We want the strain along [11-20] under uniaxial stress that brings the volume per atom of TaMoN2 (P-6) to 10.97 Å³. A deviation of up to 0.01 Å³ is accepted. The runs use PBEsol, in VASP 6.6.1. Only a fixed set of settings is allowed: 0, +1, +2 and +3 %.

Run one, at +3 %, returns 11.08 Å³. The current value is too high. It is known that stretching a crystal usually gives it more volume. This points towards +2 %, which gives 11.04 Å³. A linear estimate from the last two points puts the target near +0.3 %. We run at 0 %, the closest setting on offer, and get 10.97 Å³. The result of 10.97 Å³ at 0 % is within tolerance. That took three runs in all.